Suppose we need the phonon-limited hole mobility at 300 K normal to the strained plane of Mg2Si (antifluorite) to be 218 cm²/(V s), within 3 cm²/(V s). Calculations with PBEsol in Quantum ESPRESSO tell us which biaxial strain in the (001) plane achieves this. For the mobility, the bands were fitted to HSE06 in VASP, and the electron–phonon couplings come from a GGA in Quantum ESPRESSO. Calculations are available only at the following settings: -2.4, -1.6, -0.8 and 0 %.

At -0.8 %, the first run gives 162 cm²/(V s). The value is below the target, but a single run does not show the direction, so we try -1.6 % next and obtain 191 cm²/(V s).

A straight line through the last two runs reaches the target at about -2.34 %. The nearest available setting is -2.4 %, which gives 218 cm²/(V s). The result lies within the tolerance of the target value, so no further runs are needed.